For Si3Ge2Sn3C4 (P3m1), we look for the strain along [1-100] under uniaxial stress at which the transverse strain comes to 0.14 %, allowing 0.03 % either way. We use rev-vdW-DF2 in VASP for each calculation. Only the settings -1, -0.5, +0.5 and +1 % can be used for the runs, so we have to pick from this list.

At +0.5 %, the first calculation gives -0.13 %. The current result is too low. We can use what we know, namely that a crystal that is stretched in one direction usually shrinks across it, to pick -0.5 % as the next setting. It gives 0.14 %. Good, that lies within the tolerance of the target value. The search ends here.